## Search over biaxial strain in the (001) plane for a specified density of TiB (Pnma)

At what biaxial strain in the (001) plane does TiB (Pnma) have a density of 4.58 g/cm³, within 0.01 g/cm³? This is determined by calculation, using PET-OMAD-S in UPET. Calculations can only be run at the following settings: -1.6, -0.8, 0, +0.8 and +1.6 %.

Starting at +0.8 %, the value obtained is 4.62 g/cm³. The value so far is too high. Since stretching a crystal usually lowers its density, the next setting is +1.6 %, on the side this indicates. It gives 4.56 g/cm³. Neither +0.8 % nor +1.6 % gives a result within tolerance, although the target of 4.58 g/cm³ lies between them and no setting sits between the two. The closer of the pair is +1.6 %, with 4.56 g/cm³. Interpolating linearly gives an estimate of about +1.33 %.